The question here is which strain along [001] under uniaxial stress gives TiTaC2 (C2/m) a volume per atom of 10.570 Å³, within 0.007 Å³. We calculate the volume per atom with PBEsol, using GPAW. The calculations are possible at 0, +0.75, +1.5 and +2.25 % and at no other setting.

We begin with a run at +0.75 %, which gives 10.530 Å³. The current value is too low, and stretching a crystal usually gives it more volume. The next setting is therefore +2.25 %. It returns 10.620 Å³. A straight line through the last two runs reaches the target at about +1.42 %. The nearest available setting is +1.5 %, which gives 10.575 Å³. Since the value is within the tolerance, the search ends.